Which of 9 crystals of space group P-4m2 had a density of states near the Fermi level of 1.134 states/eV per atom, within 0.050 states/eV per atom? To find out, we calculated the density of states near the Fermi level of one candidate at a time, using LDA in the unnamed code.

For each candidate, the mean nearest-neighbour distance was available from earlier calculations, and we gathered these values into the table below.

```
candidate   mean nearest-neighbour distance (Å)
CaHfNi2C2                                 1.982
HfVO4                                     1.965
Si3C                                      2.038
TlCuSnN2                                  2.256
Cr2SeO                                    2.038
V3Fe3Co2                                  2.398
TiTlCuN2                                  2.146
MnCoNi3Pt3                                2.542
MnCoNi3Pd3                                2.534
```

From earlier results we knew that, for crystals of space group P-4m2, the density of states near the Fermi level mostly rose with the mean nearest-neighbour distance. So when we needed a higher density of states near the Fermi level, we looked at candidates with a larger mean nearest-neighbour distance. The search started with MnCoNi3Pd3. The calculation gave 1.486 states/eV per atom. The result was above the target. We therefore picked TlCuSnN2, with a smaller mean nearest-neighbour distance of 2.256 Å, and got 0.211 states/eV per atom. The last two results defined a straight line, which met the target at a mean nearest-neighbour distance of about 2.457 Å. We chose V3Fe3Co2 (2.398 Å) as the closest match and obtained 1.126 states/eV per atom. Its result fell within the tolerance of the target, and we ended the search after three runs.